At which strain along [0001] under uniaxial stress does the mean nearest-neighbour distance of CoNiSi4 (R-3m) reach 2.308 Å, give or take 0.001 Å? Calculations with PBEsol in VASP can answer that. The possible settings are -1.5, 0, +1.5 and +3 %. Runs at other values are not an option.

A first calculation at 0 % yields 2.291 Å. With the current value too low, we can use a simple physical fact. Stretching a crystal usually moves its atoms apart. Following this, the search moves to +1.5 % and obtains 2.300 Å. A linear estimate from the last two runs points to about +2.8 %. The nearest setting we can use is +3 %, and it gives 2.308 Å. With this result inside the tolerance, the search is complete after three runs.